### Searching among crystals that contain hafnium for a wanted band gap

Which of 8 crystals that contain hafnium has a band gap of 1.6 eV, within 0.2 eV? To find out, I calculated the band gap for one candidate at a time. I used WC in GPAW. A relaxation with PBE was done first. The calculations here use the resulting structures.

The table below shows the known mean atomic mass of each candidate.

| candidate | mean atomic mass (u) |
|---|---|
| HfWO5 (Pc) | 63.2 |
| Sr2HfRuO6 (P4/mmm) | 55.1 |
| SrHfO3 (Cmcm) | 62.8 |
| Sr2HfTiO6 (I4/m) | 49.8 |
| HfTiSi2Ge2 (F222) | 71.3 |
| Zr3HfO8 (P-4m2) | 48.3 |
| ZrHfIn2Si2 (P-3m1) | 92.6 |
| HfTiO4 (P2/c) | 48.4 |

We use a trend to guide the search. For crystals that contain hafnium, earlier results link a higher mean atomic mass to a smaller band gap in most cases. I started with HfTiSi2Ge2. The calculation gives 0.0 eV. This is too low. The next choice is Sr2HfRuO6, which has a lower mean atomic mass of 55.1 u. Its result is 0.0 eV. The last result is below the target. So I looked for a lower mean atomic mass. Zr3HfO8 has a mean atomic mass of 48.3 u and gives 4.1 eV. The last two results define a straight line. On this line, the target lies at a mean atomic mass of about 52.4 u. The next candidate is Sr2HfTiO6, with 49.8 u. It gives 2.6 eV. After four runs, no matching crystal was found. The search rule and the earlier results set the expected mean atomic mass between 49.8 u and 55.1 u. However, no untried candidate has a mean atomic mass in this interval. The nearest result belongs to Sr2HfTiO6, with a value of 2.6 eV.